On the strain along [100] under uniaxial stress required for a prescribed transverse strain of Pb7Bi4Se13 (C2/m)

This section determines the strain along [100] under uniaxial stress at which the transverse strain of Pb7Bi4Se13 (C2/m) equals −0.18 % to within 0.03 %, using LDA calculations in CP2K 2026.2. Calculations can be carried out only at -1, -0.5, +0.5 and +1 %.

The search begins at −1 %, where the value is 0.35 %. The current value is too high. It is known that a crystal that is stretched in one direction usually shrinks across it. The search therefore moves to −0.5 %, which yields 0.17 %. A straight line through the last two runs reaches the target at about +0.47 %. The nearest available setting, +0.5 %, gives −0.17 %. This value meets the target of −0.18 % within the tolerance, and no further run is needed.